Target: a transverse speed of sound of 1.72 km/s ± 0.06 km/s for KI (rock salt). Parameter varied: share of I replaced by F. Method: PBEsol, VASP. The available settings are limited to 0, 25, 50, 75 and 100 %, and each run uses one of these.

The first run is made at 100 % and gives 2.66 km/s. The first run used an end setting of the range and its result was too high, so only settings on one side remain. The next is 75 %, which gives 2.05 km/s. On a linear estimate the target lies at about 61 %. Of the settings available, 50 % is nearest. It gives 1.74 km/s. The value is within the tolerance, which ends the search after three runs.